## A search over films with (110) faces for a target ionisation energy

The search runs over 15 films with (110) faces. The target ionisation energy is 5.3 eV, within 0.1 eV. One candidate at a time gets an HSE06@PBE calculation in GPAW. Before these calculations, the crystal structures had been relaxed. The method for that was PBEsol. We start from what earlier calculations give us. That is the band gap of every candidate, listed below.

| candidate | crystal structure | film | band gap (eV) |
|---|---|---|---|
| Rb4HCl3(110) | P4/mmm | 16.1 Å | 3.85 |
| In2AsP(110) | I-42d | 4.2 Å | 2.23 |
| AlGaInAs3(110) | C222_1 | 16.5 Å | 0.77 |
| Ga5Sb2As3(110) | – | 10 Å, Sb at the surface | 0.90 |
| Cs2HfCl6(110) | Fm-3m | 10.9 Å | 5.68 |
| MgCdTe2(110) | I-42d | 6.9 Å | 2.61 |
| BPC2(110) | P222_1 | 5.7 Å | 0.48 |
| LiAlF4(110) | P-43m | 5.9 Å | 9.10 |
| ZnSe(110) | zinc blende | 12.0 Å | 2.74 |
| CsCl(110) | CsCl type | 11.5 Å | 5.66 |
| In5Sb2P3(110) | – | 10 Å, Sb at the surface | 0.81 |
| ZnBeO2(110) | I-42d | 6.0 Å | 4.52 |
| MgSe(110) | zinc blende | 12.6 Å | 3.67 |
| GaAs(110) | zinc blende | 12.1 Å | 1.50 |
| ZnSnP2(110) | I-42d | 6.0 Å | 0.68 |

Earlier results give us a hint for films with (110) faces. Those with a larger band gap mostly have a higher ionisation energy as well. We let this guide the choice. We start with In5Sb2P3(110). The result is 4.5 eV. Too low. We move to GaAs(110), whose band gap is larger at 1.50 eV. That gives 5.3 eV. This meets 5.3 eV within the tolerance. So the search has found its crystal.